Using the unnamed code with PBE, a series of runs for HgS (zinc blende) was made to locate the pressure that gives a density of 9.6 g/cm³ to within 0.1 g/cm³. Runs are restricted to -2, -1, 0, 0.9, 2.1, 4.5, 9, 15, 22.5 and 30 GPa.

The search begins at 0.9 GPa, where the result is 7.3 g/cm³. Given that pressure raises the density, and that the value so far is too low, the next setting is 9 GPa. It gives 8.2 g/cm³. A linear estimate from the last two points puts the target near 21.60 GPa, so the next run is at 22.5 GPa, the closest available setting. It yields 9.2 g/cm³. A straight line through the last two runs reaches the target at about 27.90 GPa. The nearest available setting is 30 GPa, which gives 9.6 g/cm³. With this value inside the tolerance, the search is complete.